The task: find, among 11 films with (110) faces that contain germanium, one with a work function of 4.21 eV, to within 0.04 eV. Each candidate is calculated separately with PBE in VASP 6.6.1.

Earlier calculations give the mean nearest-neighbour distance of each candidate:

```
candidate          crystal structure                     film  mean nearest-neighbour distance (Å)
In3Ge2Te5(110)                     –  11 Å, Ge at the surface                               2.9620
Li5Ga6Ru5Ge4(110)                  –  11 Å, Ge at the surface                               2.5856
TiPtGe(110)             half-Heusler                    6.4 Å                               2.5410
HfTiSi2Ge2(110)                 F222                    6.5 Å                               2.5279
YPdGe(110)              half-Heusler                    6.8 Å                               2.6564
MoSiGe(110)                     I4mm                   11.6 Å                               2.5837
Ti2SiGe(110)                       –   7 Å, Ge at the surface                               2.5194
CoPdSiGe(110)                   P4mm                    9.3 Å                               2.3731
CoGe(110)                       C2/m                    3.6 Å                               2.2769
ScAuGe(110)             half-Heusler                    6.7 Å                               2.7064
LaAlGe(110)                   I4_1md                    6.2 Å                               2.6958
```

For films with (110) faces that contain germanium, a larger mean nearest-neighbour distance mostly means a smaller work function. We use this to choose the next candidate.

We calculate HfTiSi2Ge2(110) first. It gives 4.55 eV. Too high. We move to a larger mean nearest-neighbour distance and pick YPdGe(110), whose mean nearest-neighbour distance is 2.6564 Å. This gives 3.52 eV. From a straight line through the two most recent points, a mean nearest-neighbour distance of about 2.5703 Å is expected to meet the target. Among those left, MoSiGe(110) (2.5837 Å) is nearest, and its result is 4.19 eV. So the search ends with this crystal, close enough to 4.21 eV.